# Among crystals that contain arsenic: which crystal has the minimum direct gap we need

Here we search 11 crystals that contain arsenic for a minimum direct gap of 2.109 eV. The tolerance is 0.080 eV. We calculate one candidate after the other with PBE+D3(BJ) in Quantum ESPRESSO. The geometry of each crystal was relaxed earlier, using PBEsol.

The table below gives the known mean atomic mass of each candidate.

| candidate | mean atomic mass (u) |
|---|---|
| ZnSiAs2 (I-42d) | 60.8 |
| Al2InAsP2 (I-4m2) | 50.9 |
| Al2AsP (R3m) | 40.0 |
| CuAsC2O6 (R-3) | 25.8 |
| Al2InSb2As (I-4m2) | 81.2 |
| Al3As2P (P3m1) | 43.6 |
| Ca3AsP (Pmm2) | 45.2 |
| Al4SbAs2P (Pm) | 51.3 |
| Ga2In2AsP3 (R3m) | 67.1 |
| Al5As4P (I-4m2) | 46.6 |
| InBAsP (Pmn2_1) | 57.9 |

We can lean on earlier results for crystals that contain arsenic. In those, crystals with a higher mean atomic mass mostly had a smaller minimum direct gap. The choice follows this trend.

We begin with Al2InAsP2 and get 1.765 eV. This is too low, so we go to a crystal with a lower mean atomic mass. That is Al3As2P, with 43.6 u. Its result is 2.145 eV. The search is over after two runs: this crystal is the one we were looking for.